The task is to find the biaxial strain in the (100) plane at which the volume per atom of Si2Ge2SnC (Imm2) reaches 20.062 Å³, within 0.040 Å³. We answer it with MACE-MPA-0 calculations in MACE. Calculations are available only at 0, +1.2, +2.4 and +3.6 %, so the answer has to be chosen from among these settings.

At 0 %, the first run gives a value of 19.509 Å³. We know that stretching a crystal usually gives it more volume. With the value so far too low, this tells us to continue with +1.2 %, and that run yields 19.781 Å³. The linear estimate from the last two runs is about +2.4 %, so the next run is at the nearest available setting, +2.4 %. It gives 20.061 Å³. Since this lies within the tolerance of the target value, we stop here, having made three runs in total.